### HfSe2 (CdI2 type): adjusting the number of layers to reach a given electron affinity

Our question concerns HfSe2 (CdI2 type): what number of layers brings its electron affinity to 5.07 eV, give or take 0.01 eV? To find out, we run PBE calculations in CP2K 2026.2. All calculations start from structures that were relaxed with PBE+D3(BJ) in a previous step. The set of possible settings is fixed: runs can be made at 1, 2, 3 and 5 layers, but not at any other value.

A first run at 3 layers gives a value of 5.11 eV. That is above the target, but one point is not enough to know in which direction to move. A second run at 1 layer gives 5.03 eV.

Because the target falls between the results for 1 layer and 3 layers, we move to 2 layers, between these two settings, and get 5.08 eV. The result is within the accepted tolerance, so we can stop.